Here we have 10 crystals of three elements, and we look for one with a formation energy of -2.768 eV/atom, within 0.100 eV/atom. The formation energy is calculated for one candidate at a time with PBEsol in VASP. Here is the mean nearest-neighbour distance for each candidate, as found in earlier calculations:

```
candidate         structure  mean nearest-neighbour distance (Å)
Al5As4P                Imm2                                2.424
Y2CuO4               I4/mmm                                2.092
HfTaSi4                F222                                2.578
TiMo3N4                C2/m                                2.132
NbMnSn2                P2_1                                2.712
Mg2Cu3O5              I-4m2                                1.943
Co3Ni4Cu               P3m1                                2.436
NiPdSi2                Pmmn                                2.367
CaLiF3     cubic perovskite                                2.001
FePO3                   R3m                                1.706
```

Earlier results for crystals of three elements show that those with a larger mean nearest-neighbour distance mostly have a higher formation energy. We use this to guide our choice.

For HfTaSi4, the first one we try, the formation energy is -0.591 eV/atom.

To bring the value down, we go to a crystal with a smaller mean nearest-neighbour distance: CaLiF3, at 2.001 Å. This gives -3.402 eV/atom.

If we draw a straight line through the last two results, the target falls at a mean nearest-neighbour distance of about 2.131 Å. The closest remaining candidate is TiMo3N4 (2.132 Å), which gives -0.941 eV/atom.

A linear estimate based on the last two results points to a mean nearest-neighbour distance of about 2.035 Å. We pick Y2CuO4, whose mean nearest-neighbour distance of 2.092 Å is nearest among the remaining crystals, and get -2.805 eV/atom.

This crystal meets the target of -2.768 eV/atom, so no more candidates need to be checked. In total the search took four runs.